## Selecting from crystals of three elements by mean nearest-neighbour distance

Which of the 14 crystals of three elements reaches a mean nearest-neighbour distance of 2.5218 Å, within 0.0300 Å? To answer this, B1WC calculations in VASP 6.6.1 are run for one candidate at a time.

Known in advance, the mean atomic mass of the candidates is shown below.

| candidate | mean atomic mass (u) |
|---|---|
| Sn2SeS3 (R-3m) | 68.76 |
| ScInN2 (P-4m2) | 46.95 |
| AlGaO3 (R3c) | 28.94 |
| ScCuSe2 (I-42d) | 66.61 |
| TiZnN2 (P3m1) | 35.32 |
| GeSnTe2 (Pm) | 111.63 |
| ZnSnO3 (R3c) | 46.42 |
| TlCuSe2 (I-42d) | 106.47 |
| AlAgSe2 (I-42d) | 73.20 |
| AlCuTe2 (Pmn2_1) | 86.43 |
| NaAlSe2 (I-42d) | 51.98 |
| Zn2CdO3 (Cmc2_1) | 48.53 |
| Sr3SiO (Imma) | 61.39 |
| MgHfN2 (R-3m) | 57.70 |

Earlier results for crystals of three elements show that those with a higher mean atomic mass mostly have a larger mean nearest-neighbour distance, and this guides the choice.

A first calculation, for AlAgSe2, yields a mean nearest-neighbour distance of 2.4457 Å. This is too low, so a crystal with a higher mean atomic mass is next: AlCuTe2, with 86.43 u. It gives 2.5462 Å. With this result, the crystal sought has been found.